Using PBE+D3 in VASP, we calculate the formation energy of 9 crystals that contain magnesium, one at a time, until we find one at -1.33 eV/atom within 0.07 eV/atom. The table below gives the volume per atom for each candidate, taken from earlier calculations.

| candidate | volume per atom (Å³) |
|---|---|
| Mg3P2 (Pn-3m) | 21.04 |
| Mg3As2 (P-3m1) | 20.86 |
| Mg4ZnO5 (Immm) | 9.45 |
| MgZnO2 (Cmmm) | 12.62 |
| Mg3Sb2 (Pn-3m) | 28.69 |
| MgZn2O3 (P6_3mc) | 12.15 |
| CaMgAsI (Pmm2) | 35.78 |
| Mg3Sb2 (P-3m1) | 25.80 |
| MgTe (rock salt) | 25.87 |

When choosing among crystals that contain magnesium, it helps that a larger volume per atom has mostly gone with a higher formation energy in earlier results for such crystals. We let this guide the search.

Starting with Mg3P2, we find a formation energy of -0.53 eV/atom.

We are too high, which points to a crystal with a smaller volume per atom. With 12.62 Å³, MgZnO2 fits, and it gives -2.07 eV/atom.

We are too low, which points to a crystal with a larger volume per atom. With 20.86 Å³, Mg3As2 fits, and it gives -0.65 eV/atom.

After three runs, we have to stop here. The results and the search rule point to a volume per atom somewhere from 12.62 Å³ to 20.86 Å³, and no candidate we have not yet tried lies in that window. The nearest we came was Mg3As2's value of -0.65 eV/atom.